A target minimum direct gap among crystals that contain antimony

We search 9 crystals that contain antimony for a minimum direct gap of 2.853 eV, with a tolerance of 0.040 eV. Candidates are calculated one by one using PBE+D3(BJ) in GPAW 26.7.0. The mean atomic mass needs no new calculation. Its values for all candidates are:

| candidate | mean atomic mass (u) |
|---|---|
| Sc3SbTe3Se3 (Pm) | 87.63 |
| In2Sb2Te3Se3 (Cm) | 109.29 |
| GeSb2O5 (Imm2) | 49.52 |
| InBi2SbS6 (Cm) | 84.69 |
| Sb2O3 (Fdd2) | 58.30 |
| AlGaSbAs (P3m1) | 73.35 |
| Sb4Te4SeS (Cm) | 110.85 |
| AlB2Sb2As (P3m1) | 61.17 |
| BiSbTe3 (P2_1/m) | 142.71 |

Among crystals that contain antimony, a higher mean atomic mass has mostly gone with a smaller minimum direct gap in earlier results. The search uses this to choose candidates.

First we calculate Sb4Te4SeS: the minimum direct gap is 0.261 eV.

The value is too low. Sb2O3, with a lower mean atomic mass of 58.30 u, comes next and gives 2.874 eV.

With this result the target of 2.853 eV is met, and the search among the crystals is complete.